The aim here is a volume per atom of 12.47 Å³ for CaCdS2O8 (Amm2), to within 0.01 Å³, by adjusting the strain along [100] under uniaxial stress. Each trial is a calculation with PBEsol in VASP. The calculations can only be carried out at a fixed set of settings, namely -1.2, 0, +1.2 and +2.4 %.

The first run, at 0 %, gives 12.38 Å³. It is known that stretching a crystal usually gives it more volume. Because the result obtained so far is too low, the next run uses +1.2 %, and it yields 12.47 Å³. With this, the target of 12.47 Å³ is met within the tolerance, and no further runs are needed.